Finding the shear strain between [001] and [110] that gives ScInN2 (P4/mmm) a target minimum direct gap

Using GPAW 26.7.0 at the PBE level, we searched for the shear strain between [001] and [110] giving ScInN2 (P4/mmm) a minimum direct gap of 0.712 eV, within 0.010 eV. Only 0, +1.8, +3.6 and +5.4 % can be used as settings for the runs.

A first calculation at +5.4 % yields 0.535 eV. The opening run used the end setting and fell short. Only one side of the range is left to try, so the next run uses +3.6 %, giving 0.632 eV. Linearly, the target should lie near +2.1 %. The closest setting available is +1.8 %, and it gives 0.712 eV. That meets the tolerance, and the search finishes after three runs.

The full sequence of runs is set out below in the order in which they were made.

```
strain (%)  minimum direct gap (eV)
5.4                           0.535
3.6                           0.632
1.8                           0.712
```